At what pressure does the minimum direct gap of NaAuBr2 (R-3m) come to 1.043 eV? A result within 0.005 eV is accepted, and each run is made with optB88-vdW in Quantum ESPRESSO. The calculations were performed on structures previously relaxed with r2SCAN. It is assumed that runs are possible at 0, 0.5, 1 and 2 GPa and at no other settings.

A starting value of 0.952 eV is obtained at 0 GPa. The first run is made at an extreme setting and yields a value that is too low. The remaining settings all lie on one side of it, so 1 GPa is chosen next. The result is 1.000 eV.

The linear estimate from the last two runs is about 1.90 GPa. Since 2 GPa is the nearest available setting, it is chosen, and it gives 1.046 eV. This value is accepted, as it lies within the tolerance of the target.

A summary of all runs is given in the following table, arranged in the order in which they were made.

```
pressure (GPa)	minimum direct gap (eV)
0	0.952
1	1.000
2	1.046
```